The question is at which biaxial strain in the (110) plane the volume per atom of YV2BiO8 (I-4m2) reaches 13.804 Å³, within 0.020 Å³. Calculations with PBEsol in VASP answer it. Runs could be performed at -3, -1.5, 0, +1.5 and +3 % and at no other settings.

The first run, at -3 %, gives 13.446 Å³. The result is too low, and because stretching a crystal usually gives it more volume, the search moves to -1.5 %, where the value is 13.580 Å³.

Drawn through the last two runs, a straight line meets the target at about +1.0 %. The next run is at +1.5 %, the nearest setting, and gives 13.817 Å³. This lies within the tolerance, and the search ends after three runs.

All runs are collected in the table below, in chronological order.

\begin{tabular}{lr}
\hline
strain (\%) & volume per atom (Å³) \\
\hline
-3 & 13.446 \\
-1.5 & 13.580 \\
1.5 & 13.817 \\
\hline
\end{tabular}